We look for the biaxial strain in the (0001) plane at which WC (WC type) has a c-axis Drude plasma energy of 2.886 eV (to within 0.020 eV), using PBEsol in the unnamed code. Runs can be performed at 0, +1, +2 and +3 %, but not at any intermediate setting.

We start at +3 %, which gives 2.765 eV. Starting from an extreme setting, the first result came out too low. This leaves the settings on one side only, and the next run, with +1 %, yields 3.045 eV. The last two runs suggest, on a straight line, a setting of about +2.1 %. We use +2 % and get 2.889 eV. This lies within the tolerance, which completes the search.